## Dependence of the volume per atom of WMoTe2Se2 (P3m1) on pressure

The question is at which pressure the volume per atom of WMoTe2Se2 (P3m1) reaches 20.47 Å³, within 0.07 Å³. Calculations with PBE+D3(BJ) in VASP 6.6.1 answer it. Calculations are available only at 0, 1.5, 3 and 4.5 GPa, so the answer must be chosen from these settings.

A first calculation at 0 GPa yields 21.86 Å³.

It is known that pressure lowers the volume per atom. The present value is too high, so the search moves to 3 GPa and obtains 20.82 Å³.

From a linear estimate based on the last two runs, the target should lie near 4.0 GPa. The run at 4.5 GPa, the nearest available setting, gives 20.42 Å³.

This agrees with the target of 20.47 Å³ within the tolerance, so the search ends after three runs.